## Point defects in crystals that contain oxygen with a prescribed maximum gap near the Fermi level

Which of 9 point defects in crystals that contain oxygen reaches a maximum gap near the Fermi level of 1.477 eV, within 0.100 eV? Each candidate is calculated in turn with N12 in VASP 6.6.1. Earlier calculations supply the change in volume per atom of the candidates, which the table below collects.

```
candidate    crystal structure                      defect  change in volume (%)
InAgO2                    R-3m  Hg-doped, cell of 28 atoms                  1.48
WO3                     P6/mmm                    11.1% Ti                  0.49
AlAgO2                  Pna2_1  Ga-doped, cell of 32 atoms                  1.00
TaInO4                    P2/c  Zn-doped, cell of 24 atoms                 -1.02
LiNbO3                     R3c                      25% Ru                  0.34
LaAlO3                    R-3c  Lu-doped, cell of 40 atoms                 -0.78
ZrSiO4                I4_1/amd   B-doped, cell of 48 atoms                 -1.24
BaNiO3                  P6_3mc  Pt-doped, cell of 30 atoms                  3.05
BaSrCa2Sb2O               I4mm   S-doped, cell of 35 atoms                  2.92
```

Since earlier results for point defects in crystals that contain oxygen mostly pair a larger change in volume per atom with a smaller maximum gap near the Fermi level, the search is steered accordingly.

The calculation for Hg-doped InAgO2, taken first, yields 0.429 eV.

The result is too low, which points to a smaller change in volume per atom. The next candidate is therefore WO3 with 11.1% Ti, with a change in volume per atom of 0.49 %, and it gives 0.764 eV.

Since the result is too low, Lu-doped LaAlO3 is taken next, with its smaller change in volume per atom of -0.78 %. It gives 3.843 eV.

Drawn through the last two results, a straight line meets the target at a change in volume per atom of about 0.20 %. Nearest among those left is LiNbO3 with 25% Ru, at 0.34 %. It yields 1.512 eV.

This crystal matches the target, and the search ends here.